### Target electron affinity among single layers that contain sulfur

The question here is which of the 9 single layers that contain sulfur comes to an electron affinity of 3.3 eV, to within 0.1 eV. Calculations are done one candidate at a time, with rev-vdW-DF2 in CP2K 2026.2. The candidates and their band gaps, as obtained in earlier calculations, are as follows:

```
candidate,band gap (eV)
ZrSeS,0.666
VReMo2S8,1.401
TiS3,0.314
HfS3,1.181
ZrHf3S8,1.189
ZrS3,1.178
ZrHf3SeS7,0.967
ZrHf3Se6S2,0.547
MgAl2S4,2.077
```

Earlier results for single layers that contain sulfur show that those with a larger band gap mostly have a smaller electron affinity, and this guided the choice of candidates.

First candidate: TiS3, 5.3 eV. Too high. Moving to a larger band gap, the search takes MgAl2S4, at 2.077 eV, which returns 3.3 eV. This crystal is therefore the one sought, and the search ends here.